Calculations with PBE in Quantum ESPRESSO are used to determine the pressure at which LuTiSeO6 (P312) has a volume per atom of 11.48 Å³, to within 0.04 Å³. No settings other than 0, 4, 8 and 12 GPa were considered in the runs.

The first run, at 0 GPa, gives 11.76 Å³. The current value is too high, and the physics offers a clear guide here: pressure lowers the volume per atom. Following this, the search turns to 8 GPa, where the value is 11.19 Å³. The last two runs, joined by a straight line, point to roughly 3.9 GPa. At 4 GPa, the closest setting available, the value is 11.46 Å³. With the result now inside the tolerance, the search ends. It required three runs in all.

The runs discussed so far are gathered below, arranged in the sequence in which they were performed.

```
pressure (GPa),volume per atom (Å³)
0,11.76
8,11.19
4,11.46
```